Calculations with HSE06 in the unnamed code are used to find, among 14 films with (100) faces that contain oxygen, a crystal with an ionisation energy of 6.38 eV, within 0.20 eV. The candidates are treated one at a time. Structural relaxation had been carried out beforehand with PBEsol, and the resulting structures were used without further change.

Previous calculations have established the band gap of each candidate. The table below presents these values.

| candidate | crystal structure | film | band gap (eV) |
|---|---|---|---|
| SrCaTi2O6(100) | I-42m | 5.4 Å | 4.9 |
| NbAlO4(100) | P2_1 | 9.7 Å | 4.0 |
| Sr2SO3(100) | – | 10 Å, S at the surface | 3.2 |
| Sr2Fe2Se2OF2(100) | I4/mmm | 4.0 Å | 1.8 |
| LiGeBO4(100) | I-4 | 6.8 Å | 4.3 |
| Ba2Cu2O3(100) | – | 13 Å, Ba at the surface | 3.3 |
| Sr2SeO3(100) | – | 10 Å, Se at the surface | 2.7 |
| Sr2Ca2Bi2O(100) | Imm2 | 9.6 Å | 0.6 |
| SrO2(100) | – | 10 Å, O at the surface | 4.0 |
| SiO2(100) | P4_12_12 | 5.0 Å | 7.6 |
| BaCaCu2O3(100) | – | 13 Å, Ca at the surface | 3.0 |
| SrTiO3(100) | I4/mcm | 5.5 Å | 4.8 |
| Li2VAlO4(100) | Pmmn | 10.1 Å | 3.0 |
| PbO2(100) | Pbcn | 5.1 Å | 1.7 |

Earlier results for films with (100) faces that contain oxygen show that those with a larger band gap mostly also have a higher ionisation energy. This tendency guides the choice of candidates here.

The search begins with SrCaTi2O6(100), for which the calculation gives 6.60 eV. Since the result exceeds the target, the next candidate is chosen with a smaller band gap. This is SrTiO3(100), with a band gap of 4.8 eV, and its calculation yields 6.50 eV. The deviation from the target lies within the tolerance. This crystal is accordingly the one sought, found after two runs.